### Searching crystals that contain strontium for a given elastic constant C33

Task: search 9 crystals that contain strontium for an elastic constant C33 of 99.5 GPa within 10.0 GPa, running MACE-MPA-0 in MACE for one candidate at a time.

Below, formation energy for each candidate, taken from earlier calculations.

| candidate | structure | formation energy (eV/atom) |
|---|---|---|
| BaSr2Hf3O9 | P-3m1 | -3.52 |
| SrNbAl2O6 | P4/mmm | -2.66 |
| SrZrRu2Si2 | P4mm | -0.59 |
| SrTi2GeO6 | P4/mmm | -2.69 |
| SrZn2SbAs | P3m1 | -0.56 |
| SrAg4P2 | R-3m | -0.27 |
| Sr3Ga2Se6 | I4/mmm | -1.26 |
| Sr2HfTiO6 | P4/m | -3.40 |
| Sr2ZrSnO6 | P4/mmm | -2.85 |

Earlier results for crystals that contain strontium show formation energy and elastic constant C33 mostly moving in opposite directions: a higher formation energy, a lower elastic constant C33. The next candidate is chosen accordingly.

The search begins with SrNbAl2O6, giving 336.4 GPa. The result is above the target, so we move to a higher formation energy and take SrAg4P2, at -0.27 eV/atom. Result: 90.8 GPa. The search ends here: this crystal is the one sought, after two runs.